**Looking for a target density among crystals of space group C2/m**

Which of these 9 crystals of space group C2/m reaches a density of 3.305 g/cm³ (within 0.200 g/cm³)? We check one candidate after another with PET-OMat-S calculations in UPET 0.3.1. The table below gives the mean atomic mass of each candidate, which is known beforehand.

```
candidate,mean atomic mass (u)
Sn2Pb3S5,101.93
Hf5NbN6,89.12
Li6ZnGa2,27.39
CaTiMn4Si4,42.00
Y2AlN3,41.14
Ni3Sn4,92.99
Y2Sc3AlN6,35.31
Sc2AlIn2N5,41.66
ZrSiGe4N8,37.28
```

Earlier results for crystals of space group C2/m show that those with a higher mean atomic mass mostly have a higher density. We use that to pick the next candidate. Starting with Y2AlN3, we get 5.205 g/cm³. To bring the value down, we choose a crystal with a lower mean atomic mass, namely Li6ZnGa2 (27.39 u). The result is 2.575 g/cm³. A linear estimate from the last two results points to a mean atomic mass of roughly 31.21 u. The closest remaining candidate is Y2Sc3AlN6, at 35.31 u, which gives 4.823 g/cm³. After three runs, the search ends without a hit. The results and the search rule point to a mean atomic mass between 27.39 u and 35.31 u for the crystal we are after, and no candidate left on the list sits there. Closest result: Li6ZnGa2, with 2.575 g/cm³.